# Effective electron mass across a set of crystals that contain strontium

Among 12 crystals that contain strontium, a crystal with an effective electron mass within 0.1 mₑ of 1.3 mₑ is sought. Each candidate is calculated in turn with PBEsol, using SIESTA 5.4.2. All calculations start from structures relaxed with PBE. For each candidate, the minimum direct gap from earlier calculations is given in the table.

```
candidate	structure	minimum direct gap (eV)
SrLiLaTi3O9	P3m1	2.26
Sr3ZrSn2O9	P-3m1	2.81
Sr2ScTaO6	P4/mmm	1.44
SrLiLaHf3O9	P3m1	3.48
Na2SrSnO4	P-6m2	1.07
SrCaZr2O6	P4/mmm	3.52
Sr2HfSnO6	I4/m	3.75
BaSrMg4Bi4	P-3m1	0.40
Sr3Ti2SnO9	P4/mmm	2.20
SrMgSO	R3m	2.15
SrHf2SnO6	Pmm2	3.08
SrLiLaSn3O9	P3m1	0.69
```

Earlier results for crystals that contain strontium show that those with a larger minimum direct gap mostly have a larger effective electron mass. This trend guides the choice of candidates.

For the first candidate, SrLiLaTi3O9, the effective electron mass comes out as 0.9 mₑ. The result falls short of the target. The next candidate therefore has a larger minimum direct gap: SrLiLaHf3O9 (3.48 eV), which gives 1.4 mₑ. This crystal meets the target of 1.3 mₑ within the tolerance, and the search stops.